The exercise asked at which pressure the elastic constant C44 of MoB2 (P6/mmm) reached 200 GPa, within 2 GPa. Calculations with PBEsol in VASP were used to answer it. Only 0, 5, 10, 15 and 20 GPa were open to calculation, so the answer had to be chosen from among these values.

Starting at 0 GPa, we found 163 GPa. With the first run at the end of the available range and its result too low, every remaining candidate lay on one side. We took 10 GPa next and obtained 188 GPa. Drawing a straight line through the last two results, we estimated the target at about 14.8 GPa. We ran at 15 GPa, the nearest available setting, and obtained 200 GPa. This fell within the tolerance, so the search was complete after three runs.

All runs from this exercise are collected in the following table in the order in which they were made.

| pressure (GPa) | C44 (GPa) |
|---|---|
| 0 | 163 |
| 10 | 188 |
| 15 | 200 |